The aim is to find the biaxial strain in the (001) plane at which LiGa2AgS4 (I-42m) has a minimum direct gap of 1.49 eV, to within 0.01 eV. Runs are made with PBEsol+D3 in SIESTA. These values rest on structures relaxed earlier with PBEsol. The available settings are -1.2, 0, +1.2 and +2.4 %. Runs at other values are not possible.

Run 1 is at 0 %. It gives 1.58 eV. The result lies above the target. To find the direction, a second point is calculated at -1.2 %. It gives 1.66 eV. A straight line through the last two runs reaches the target at about +1.4 %. The nearest available setting is +1.2 %, which gives 1.49 eV. The result falls within the tolerance. No further runs are needed.

All runs from this search are collected below in the order they were carried out.

| strain (%) | minimum direct gap (eV) |
|---|---|
| 0 | 1.58 |
| -1.2 | 1.66 |
| 1.2 | 1.49 |